The aim is to find the strain along [0001] under uniaxial stress at which YCuO2 (R-3m) has a mean nearest-neighbour distance of 1.9254 Å, to within 0.0005 Å. The runs use PBEsol in VASP 6.6.1. The available settings are -0.5, 0, +0.5 and +1 %, and no others.

Run one is at 0 % and yields 1.9217 Å. The value so far is too low. Since stretching a crystal usually moves its atoms apart, the next setting to try is +1 %. It gives 1.9289 Å. Drawing a straight line through the last two results gives roughly +0.51 %. The nearest setting we can use is +0.5 %, and it gives 1.9252 Å. Good enough. The search is finished.